### Searching crystals that contain selenium for a chosen formation energy

Which of 13 crystals that contain selenium has a formation energy of −0.676 eV/atom, within 0.070 eV/atom? We calculate the formation energy with PBEsol in VASP 6.6.1, one candidate at a time.

The table lists the mean atomic mass of each candidate, which we already know.

\begin{tabular}{lrr}
\hline
candidate & structure & mean atomic mass (u) \\
\hline
Zn3HgTe2Se2 & Pm & 101.2 \\
Cd5Te4Se & Imm2 & 115.1 \\
Ge4PbTe3Se2 & Cm & 103.8 \\
Li2HSeCl & Imma & 25.9 \\
CuGe4Te3Se2 & Cm & 89.5 \\
Au3BiSe4 & C2/m & 139.5 \\
Mg8SeS7 & P3m1 & 31.1 \\
Ba3SeS2 & P-3m1 & 92.5 \\
AlGaSe3 & Cc & 66.7 \\
CdPb3Te3Se & Amm2 & 149.5 \\
ZnGa4CdSe8 & C2 & 77.7 \\
MoSe3O12 & P4 & 32.8 \\
Sr2FeSeO6 & Fm-3m & 40.6 \\
\hline
\end{tabular}

For crystals that contain selenium, earlier results link a higher mean atomic mass to a higher formation energy in most cases. We let this steer the search.

For ZnGa4CdSe8, our first candidate, the formation energy is −0.583 eV/atom.

We need a lower value, so we choose AlGaSe3, with a lower mean atomic mass of 66.7 u. Its result is −0.680 eV/atom.

That value matches the target, −0.676 eV/atom, and the search ends after two runs.